Search among crystals that contain bromine by effective electron mass

Using GPAW and PBE, the effective electron mass of 9 crystals that contain bromine is calculated one candidate at a time until a value of 0.675 mₑ within 0.030 mₑ is found. The geometries used here were obtained from an earlier relaxation with PBEsol. Listed below is the band gap of every candidate, as known from earlier calculations.

| candidate | structure | band gap (eV) |
|---|---|---|
| Ag2SeBr6 | Fm-3m | 0.87 |
| Au2BrCl | I4_1md | 1.90 |
| Cu4BrCl3 | P3m1 | 0.38 |
| Cs2Ge2Br3Cl3 | P4mm | 0.54 |
| ZrZnBr6 | R-3 | 1.76 |
| InSnBr3 | Pnma | 1.79 |
| Rb2PdBr4 | P4/mmm | 1.26 |
| Cs2Pb2I3Br3 | Cmmm | 1.32 |
| LiCuBr2 | Pmn2_1 | 1.51 |

Among crystals that contain bromine, a larger band gap has mostly gone with a larger effective electron mass in earlier results. The choice of candidate is guided by this. A value of 0.130 mₑ is calculated for the first candidate, Cs2Ge2Br3Cl3. With the result too low, LiCuBr2 is calculated next, as its band gap of 1.51 eV is larger. The value obtained is 0.288 mₑ. A larger band gap is sought because the last value is too low. The candidate Au2BrCl (1.90 eV) is taken and gives 0.682 mₑ. This result is close enough to 0.675 mₑ, and the crystal is taken as the one sought. In total, three runs were made.